Ga5In3As8 (Cm): which share of In replaced by Al gives a density of 4.987 g/cm³, to within 0.030 g/cm³? Calculations with MACE-MPA-0 in MACE should answer this. We are restricted to 0, 33.3, 66.7 and 100 %. Any other setting cannot be run.

The first calculation, at 100 %, comes out at 4.537 g/cm³. A value below the target at the end of the range leaves only one direction open. The run with 66.7 % comes next and gives 4.774 g/cm³. From a linear estimate the target lies at about 37 %. The run at 33.3 %, as near as is available, gives 4.980 g/cm³. That meets the target of 4.987 g/cm³ within tolerance. No further runs needed.